### Search over the share of Pt replaced by Sn for a target mean nearest-neighbour distance of Pt2Se3S (single layer)

The aim of this part was to find the share of Pt replaced by Sn at which the mean nearest-neighbour distance of Pt2Se3S (single layer) reached 2.5192 Å, within 0.0090 Å. To answer this, calculations were run with r2SCAN in VASP. Because runs were possible at 0, 25, 50, 75 and 100 % only, the search was restricted to this set of settings.

At 100 %, the first calculation gave 2.6532 Å. The value from the first run was too high, and that run had been made at one end of the range of settings. This left only settings on one side, and of these 75 % was run next, giving 2.5463 Å. The direction was right but the step was too small. A run further on, at 50 %, gave 2.4991 Å. No setting met the tolerance. Neighbouring settings 50 % and 75 % gave results on either side of 2.5192 Å, yet both were too far from it. Of the two, 50 % came closest with 2.4991 Å. Interpolating linearly between them gave an estimate of about 61 %.